## Finding the strain along [110] under uniaxial stress that gives Al (fcc) a target transverse strain

The goal is a transverse strain of −0.22 %, within 0.02 %, for Al (fcc), and the setting we vary is the strain along [110] under uniaxial stress. All runs use r2SCAN in the unnamed plane-wave code. Runs are only possible at the following settings: -1, -0.5, +0.5 and +1 %.

A first run at +0.5 % comes out at −0.10 %. Our current value is too high. Physics points the way here: a crystal that is stretched in one direction usually shrinks across it. Following that, we moved to +1 % and obtained −0.22 %. That meets the target: at +1 % the value is −0.22 %, after two runs in total.